# Target Young's modulus in crystals of space group P-3m1: a candidate search

Which of 10 crystals of space group P-3m1 has a Young's modulus of 248.06 GPa, within 10.00 GPa? This was determined by calculating the Young's modulus of one candidate at a time in UPET with PET-OMAD-S.

For each candidate, volume per atom is already known from earlier calculations and is listed here:

```
candidate	volume per atom (Å³)
Cs2PdC2	28.213
Ti3Mo3P4C2	12.961
HfW2Mo3N6	10.134
Al2Ru3Si	12.755
BaSrPt2As2	24.290
Zr2TiOs3	16.254
Ti2MoN3	9.463
LuMg3Sc2	23.356
Al3Co2Rh	11.924
Y3Si2Cl	23.656
```

Among crystals of space group P-3m1, Young's modulus mostly falls as volume per atom rises according to earlier results. This trend was used to pick the next candidate.

Cs2PdC2 was calculated first and gives 31.00 GPa. To bring the result up, Zr2TiOs3 was tried, having a smaller volume per atom of 16.254 Å³. It gives 251.66 GPa. With the target of 248.06 GPa matched within tolerance, the search ends at this crystal after two runs.